Search over biaxial strain in the (001) plane for a set strain normal to the plane of GeO2 (rutile)

The question is which biaxial strain in the (001) plane brings the strain normal to the plane of GeO2 (rutile) to 1.4 %, within 0.1 %. Calculations with rigid-ion Morse in LAMMPS 22 Jul 2025 answer it. Runs are possible only at -2, -1, +1 and +2 %.

At +2 %, the first result is −1.2 %. So far the result is too low. Since a crystal that is stretched in a plane usually gets thinner across it, the next setting is +1 %. It gave −0.6 %. The linear estimate from the last two runs is about −2.3 %. The closest setting on offer is −2 %. The result is 1.4 %. The result lies within the tolerance. No further runs are needed.